Question: which pressure brings the band gap of Ca2TiSnO6 (P4/mmm) to 4.227 eV, within 0.004 eV? We use GLLB-SC calculations in GPAW to find out. The crystal structures were relaxed beforehand with another method, r2SCAN. Pick the setting from this list: 0, 3, 6, 9 and 12 GPa. Other values cannot be run.

At 3 GPa, the first run gives 4.105 eV. The value is too low. We do not yet know the direction. A second run at 6 GPa gives 4.163 eV. We draw a straight line through the last two results. It meets the target at about 9.3 GPa. We run at 9 GPa, the closest setting we have, and get 4.215 eV. That was the right direction, but we are not there yet. Next we run at 12 GPa. It gives 4.236 eV. Settings 9 GPa and 12 GPa sit next to each other. The target 4.227 eV falls between their results. Neither is close enough. The nearer one is 12 GPa, with 4.236 eV. Drawing a line between them, we reach the target at about 10.7 GPa.